Reaching a chosen density in GeSe (rock salt) by adjusting the biaxial strain in the (100) plane

This work finds, by rev-vdW-DF2 calculations with Quantum ESPRESSO, the biaxial strain in the (100) plane for which the density of GeSe (rock salt) equals 5.731 g/cm³ to within 0.010 g/cm³. Runs are available at -0.8, 0, +0.8 and +1.6 % and at no intermediate values.

A first calculation at 0 % returns 5.656 g/cm³. Physical reasoning sets the next step: stretching a crystal usually lowers its density. As the value is too low, the search continues at -0.8 % and obtains 5.724 g/cm³. This value is within the tolerance, and the search stops here after two runs.